We need the pressure that brings the lattice parameter a of AlSb (R-3m) to 3.2170 Å, within 0.0050 Å. Runs are made with r2SCAN in GPAW. Runs are possible at 0, 2, 4 and 6 GPa only.

The first run is at 0 GPa. It gives 3.2562 Å. It is known that pressure usually shortens the lattice parameters. The value is too high, so 4 GPa is the next setting. It gives 3.1879 Å. The last two points, joined by a straight line, hit the target near 2.3 GPa. Next run: 2 GPa. Result: 3.2199 Å. The target was 3.2170 Å. This result is within the tolerance, so the search stops.